Setting the maximum zone-centre phonon frequency without LO shift of Sb2TeSe2 (R-3m) by biaxial strain in the (0001) plane

For Sb2TeSe2 (R-3m), I searched for the biaxial strain in the (0001) plane that gives a maximum zone-centre phonon frequency without LO shift of 205.80 cm⁻¹, within 0.60 cm⁻¹. The runs used PET-MAD-S 1.6+D3(BJ) in UPET. The settings available to me are -1, 0, +1 and +2 %, and nothing in between.

I started at +2 %. That gives 197.85 cm⁻¹.

My first run sat at the very end of the available settings. Its value came out too low. So the search can only move in one direction. I ran +1 % next. The result is 201.98 cm⁻¹.

Drawing a straight line through the last two points puts the target near +0.1 %. The nearest setting I can use is 0 %. It gives 206.03 cm⁻¹.

This one is within the tolerance. The search is finished.